The question was at which biaxial strain in the (001) plane the maximum zone-centre phonon frequency without LO shift of ScRu (CsCl type) would reach 211 cm⁻¹, within 1 cm⁻¹, and we answered it with PBE calculations in Quantum ESPRESSO. Only the settings -1.5, -0.75, 0, +0.75 and +1.5 % are admissible for the calculations.

The first run, at +0.75 %, gave 203 cm⁻¹. The value so far was too low. One point could not tell us the direction, so a second run at 0 % was needed, and it gave 207 cm⁻¹. Joining the last two results with a straight line pointed to about -0.75 % for the target. The run at -0.75 %, the nearest available setting, gave 211 cm⁻¹. So we had hit the target within the tolerance and stopped.